Finding the thickness of a film with (010) faces that gives HfTiN (Cmmm) the wanted mean nearest-neighbour distance

This entry tracks the search for the thickness of a film with (010) faces that brings the mean nearest-neighbour distance of HfTiN (Cmmm) to 2.1021 Å, within 0.0020 Å, using PBE calculations in VASP. Keep in mind that results exist only at 3.8, 7.5, 11.3 and 15.1 Å.

At 7.5 Å, the first result is 2.1282 Å. The target is lower than that, but one point isn't enough to know which way to go. A run at 15.1 Å gives 2.1364 Å. That moved away from the target, so we switch to the other side and try 3.8 Å, which gives 2.1025 Å. That result is within the tolerance, which ends the search.